### Finding the pressure at which Al7As2P3N2 (Cm) reached a chosen mean nearest-neighbour distance

We searched for the pressure at which Al7As2P3N2 (Cm) had a mean nearest-neighbour distance of 2.146 Å, allowing a deviation of 0.002 Å. All runs used LDA in CP2K. We restricted ourselves to 0, 1.5, 3 and 6 GPa, because no calculations could be carried out at any other setting.

Our first run was at 0 GPa. It gave 2.154 Å. We were too high at this stage. Since pressure usually brings the atoms closer together, we moved to 3 GPa, on the side that should correct this. That run gave 2.137 Å.

From the last two points, a straight line gave about 1.4 GPa for the target. The nearest available setting was 1.5 GPa. It gave 2.145 Å. That result fell within the tolerance of the target, and we ended the search after three runs.